At which share of P replaced by Sb does the lattice parameter a of GaP (zinc blende) reach 5.41 Å, within 0.03 Å? r2SCAN+D3(BJ)-ATM calculations in the unnamed plane-wave code answer this. Runs are possible at 0, 12.5, 50, 87.5 and 100 %, and at no other setting.

We begin with 100 %. The result is 6.11 Å.

The run at the extreme setting returns a value above the target. This leaves settings on one side only, and the next candidate there is 87.5 %. It yields 6.02 Å.

Through the last two results, a straight line hits the target near 3 %. At 0 %, the nearest setting we can use, we get 5.43 Å.

With this run the target 5.41 Å is met within the tolerance. The search is complete after three runs.